The aim here is to find the pressure for which Li2BiSbS4 (Pmma) has a density of 4.799 g/cm³, to within 0.008 g/cm³. Calculations were carried out with VASP 6.6.1 at the r2SCAN level. Runs are available at 0, 0.5, 1 and 1.5 GPa and at no other settings.

The first run, at 0 GPa, gives 4.737 g/cm³. Because pressure raises the density, a result that is too low points towards 0.5 GPa. The calculation at that setting gives 4.775 g/cm³. The last two values, joined by a straight line, point to about 0.82 GPa. Since 1 GPa is the closest available setting, it was used next and gives 4.813 g/cm³. Between the neighbouring settings 0.5 GPa and 1 GPa the result passes through the target of 4.799 g/cm³, but neither setting itself comes within the tolerance. The best available result is therefore that for 1 GPa, 4.813 g/cm³. On a linear interpolation, the target corresponds to about 0.82 GPa.

For completeness, the calculations are collected in the following table in chronological order.

| pressure (GPa) | density (g/cm³) |
|---|---|
| 0 | 4.737 |
| 0.5 | 4.775 |
| 1 | 4.813 |